For Sb2TeSe2 (single layer), the biaxial strain in its plane is to be found at which the band gap equals 0.682 eV within 0.010 eV. Runs are made with PBEsol in Quantum ESPRESSO. Calculations are available only at the settings 0, +0.75, +1.5 and +2.25 %.

Starting at +1.5 %, the calculation yields 0.529 eV. This is too low. Since one run does not show which direction to take, a second run is made at 0 %, giving 0.676 eV. The target of 0.682 eV is thus reached within the tolerance, and the search ends here.